**Selecting a crystal from crystals of space group P3m1 by its density**

The aim is to find, among 10 crystals of space group P3m1, a crystal with a density of 4.924 g/cm³, accepted within 0.100 g/cm³. Each candidate is calculated separately with PBE+D3(BJ), using GPAW. The candidates are listed below together with their mean atomic mass, which does not need to be calculated.

| candidate | mean atomic mass (u) |
|---|---|
| TiSn3Se3S5 | 66.77 |
| TiMo2SeS5 | 53.23 |
| BiSbTe2 | 146.48 |
| Bi5SbS6 | 113.25 |
| W2SnS6 | 75.42 |
| Cd2AsBr | 94.91 |
| Pt4Te3Se2S3 | 118.10 |
| GaAlP2 | 39.66 |
| InAuSe2 | 117.43 |
| Nb4Te3Se5 | 95.77 |

The choice of candidates is guided by earlier results for crystals of space group P3m1: there, a higher mean atomic mass mostly comes with a higher density.

The first crystal to be calculated is Cd2AsBr, and the result is 5.095 g/cm³. The result is above the target. The search therefore moves to a crystal with a lower mean atomic mass, W2SnS6 (75.42 u), which gives 6.678 g/cm³. With W2SnS6, the result moved away from the target instead of toward it. The mean atomic mass is a useful guide but not a complete one, and the search continues. Because the value is too high, the search turns to GaAlP2, which has a lower mean atomic mass (39.66 u). The calculation gives 3.214 g/cm³. By a straight line through the two latest results, the target lies near a mean atomic mass of 57.31 u. So next is TiMo2SeS5, at 53.23 u: 4.991 g/cm³. That meets the target of 4.924 g/cm³ within the tolerance, and the search stops after four runs.